For GaSe (single layer), the biaxial strain in its plane giving a band gap of 1.814 eV (within 0.040 eV) is determined by a series of PBEsol runs in Quantum ESPRESSO. Calculations are available for -1.2, 0, +1.2 and +2.4 % only.

The search is started at +2.4 %, which gives 1.558 eV. The first run was made at the extreme setting and gave a value that is too low, so only settings on one side remain. The next run, at 0 %, gives 2.102 eV. Linear estimation from the last two results gives about +1.3 %. At +1.2 %, the nearest setting available, 1.824 eV is obtained. This is within the tolerance, and the search is ended.